### Target in-plane Young's modulus within a set of sheets that contain chlorine

This section searches 11 sheets that contain chlorine for one with an in-plane Young's modulus of 35.19 N/m within 3.00 N/m. Each candidate's in-plane Young's modulus is calculated in turn with PET-OMat-S, using UPET 0.3.1. The candidates and their mean nearest-neighbour distance, as obtained in earlier calculations, are tabulated below.

\begin{tabular}{lr}
\hline
candidate & mean nearest-neighbour distance (Å) \\
\hline
MgZnCl4 & 2.5002 \\
AsTeCl & 2.7587 \\
Zr2BrN2Cl & 2.3802 \\
YTeCl & 2.9040 \\
Ti2BrN2Cl & 2.2476 \\
MgCl2 & 2.5255 \\
GaCl3 & 2.4000 \\
SnPbCl4 & 2.9019 \\
TiCl2 & 2.4874 \\
ZnCdCl4 & 2.5261 \\
CaZnCl4 & 2.5469 \\
\hline
\end{tabular}

The choice is guided by earlier results for sheets that contain chlorine, in which a larger mean nearest-neighbour distance usually accompanies a lower in-plane Young's modulus.

A first calculation, for TiCl2, returns 38.62 N/m.

With the value above the target, a candidate with a larger mean nearest-neighbour distance is needed, and MgZnCl4 (2.5002 Å) gives 33.16 N/m.

The result is within tolerance of the target, which identifies this as the crystal sought.